Which of these 15 crystals that contain arsenic has an estimated Vickers hardness of 3.59 GPa, within 0.08 GPa? Each candidate is calculated in turn, with MACE-MPA-0 in MACE 0.3.16.

The table lists the formation energy of each candidate. The values come from earlier calculations.

| candidate | structure | formation energy (eV/atom) |
|---|---|---|
| AlGa5AsP5 | Cm | -0.2849 |
| Al4AsP3 | P-43m | -0.5936 |
| Ga4SbAs2P | Pmm2 | -0.3035 |
| In3As2P | Imm2 | -0.2464 |
| Al4InAs2P3 | Imm2 | -0.4945 |
| Al4Sb3As | P-43m | -0.2243 |
| Al2GaAs3 | Cm | -0.4430 |
| Al3In2As4P | Cm | -0.3845 |
| Al3Ga2As3P2 | Cm | -0.4779 |
| Al3InAs2N2 | P3m1 | -0.4601 |
| Al2GaIn2As2P3 | Pm | -0.3747 |
| Al2Ga4As3P3 | P1 | -0.4456 |
| AlIn5As2P4 | P3m1 | -0.2740 |
| AlGa3InAs5 | C2 | -0.3425 |
| AlIn2As2P | Imm2 | -0.3335 |

Earlier data on crystals that contain arsenic help here. Those with a higher formation energy tend to have a lower estimated Vickers hardness. So the formation energy points to the next candidate.

AlGa5AsP5 is calculated first. It gives 5.06 GPa. Since the result is too high, the next candidate has a higher formation energy. This is In3As2P, with -0.2464 eV/atom. Its result: 3.58 GPa. In3As2P gives 3.58 GPa. This meets the target of 3.59 GPa. The search took two runs.